The task is to find the strain along [100] under uniaxial stress that brings the transverse strain of HgBr (I4/mmm) to -0.644 %, within 0.060 %. Each run is a MACE-MPA-0+D3(BJ) calculation in MACE 0.3.16. Runs are available only at -1.6, -0.8, +0.8 and +1.6 %.

The first run, at +0.8 %, gives -0.313 %.

So far the value is too high. We know that a crystal that is stretched in one direction usually shrinks across it. The search therefore moves to +1.6 %. The result is -0.623 %.

The result is close enough to -0.644 %. The search is complete after two runs.